# Finding the biaxial strain in the (0001) plane at which ZrTiSe2S2 (P3m1) reaches a wanted density

This search targets a density of 4.775 g/cm³ (within 0.010 g/cm³) for ZrTiSe2S2 (P3m1), varying the biaxial strain in the (0001) plane. All runs use PBE+D3(BJ) in VASP. Runs can be performed at -3, -2, -1 and 0 %, but not at any intermediate setting.

Starting at 0 %, we obtain 4.721 g/cm³. The result so far is too low. Since stretching a crystal usually lowers its density, we move to -2 %, which gives 4.847 g/cm³.

A straight line through the last two runs reaches the target at about -0.9 %. The nearest available setting, -1 %, gives 4.781 g/cm³. This lies within the tolerance, which completes the search.

Here is the full list of runs, in the same order as they were made.

| strain (%) | density (g/cm³) |
|---|---|
| 0 | 4.721 |
| -2 | 4.847 |
| -1 | 4.781 |